We search for the pressure that sets the lattice parameter c of Ta2NbW2C5 (R-3m) to 38.07 Å within 0.02 Å. Each run uses PBEsol in Quantum ESPRESSO. Calculations are available only at 0, 2.5, 5, 7.5 and 10 GPa.

The first run, at 0 GPa, gives 38.17 Å.

The current result is too high. It is known that pressure usually shortens the lattice parameters. This points to 2.5 GPa, which yields 38.08 Å. This is within the tolerance, so no further run is needed.